The task is to find which of 12 crystals of space group I-4 has a band gap of 5.3 eV, within 0.2 eV. The band gap is calculated for one candidate at a time with PBE in Quantum ESPRESSO. The crystal structures had been relaxed with PBEsol before these calculations.

The following table lists the candidates with their mean atomic masses, which are known beforehand.

```
candidate  mean atomic mass (u)
VAg4O4                       61
HfSnSe4                     102
CdSO4                        35
BeSO4                        18
Cd4HgTe5                    129
MgCdSn2P4                    62
Hf2SiGeO8                    49
TlGe2SbN4                    66
ScPO4                        23
Cd4HgS5                      81
SnC5N8                       21
ZnSO4                        27
```

Among crystals of space group I-4, a higher mean atomic mass has mostly been found together with a smaller band gap in earlier results. This trend is used to select candidates. Cd4HgTe5 is calculated first and gives 0.4 eV. Too low. Moving to a lower mean atomic mass, the next run is VAg4O4 (mean atomic mass 61 u), with a result of 0.0 eV. The result for VAg4O4 does not follow the trend in mean atomic mass. The search is continued with this in mind. Since the value is below the target, BeSO4 is chosen next for its lower mean atomic mass of 18 u. It yields 7.1 eV. From a straight line through the two most recent results, the target lies at a mean atomic mass of about 29 u. The next run is therefore ZnSO4 (mean atomic mass 27 u), giving 4.7 eV. Fitting a straight line to the last two points, the target corresponds to a mean atomic mass near 25 u. ScPO4, at 23 u, is the nearest candidate left and yields 5.2 eV. This is the required crystal. The search is complete after five runs.